## Screening crystals that contain mercury for a target density of states near the Fermi level

The aim of this search is to find which of 12 crystals that contain mercury has a density of states near the Fermi level of 0.89 states/eV per atom, within 0.03 states/eV per atom. The density of states near the Fermi level is calculated for one candidate at a time with PBEsol in the unnamed code. Earlier calculations give the following values of the mean nearest-neighbour distance for the candidates.

| candidate | mean nearest-neighbour distance (Å) |
|---|---|
| CaHgH3 (R3c) | 1.9529 |
| Hg2TeS (P4/mmm) | 2.8673 |
| AlCu5Hg2 (I4/mmm) | 2.5570 |
| CdHgO2 (P4/mmm) | 2.3774 |
| Ac4LiHgGe2 (R-3m) | 3.3294 |
| Y3Mg3Ag2Hg (Amm2) | 2.8891 |
| HgTe (rock salt) | 3.0024 |
| MgHg2 (C2/m) | 2.9541 |
| MgHgBi (half-Heusler) | 3.0025 |
| Cd3HgO4 (Pm-3m) | 2.3647 |
| HgS (rock salt) | 2.7262 |
| Ac4CuHgGe2 (R-3m) | 3.2557 |

Earlier results for crystals that contain mercury show that those with a larger mean nearest-neighbour distance mostly have a higher density of states near the Fermi level, and this guides the choice of candidates. The first candidate is AlCu5Hg2, whose density of states near the Fermi level comes out as 0.25 states/eV per atom. Since the value falls short of the target, the next candidate was chosen with a larger mean nearest-neighbour distance. This is Ac4LiHgGe2, at 3.3294 Å, and the result was 0.91 states/eV per atom. This identifies the crystal sought, and no further candidates need to be examined.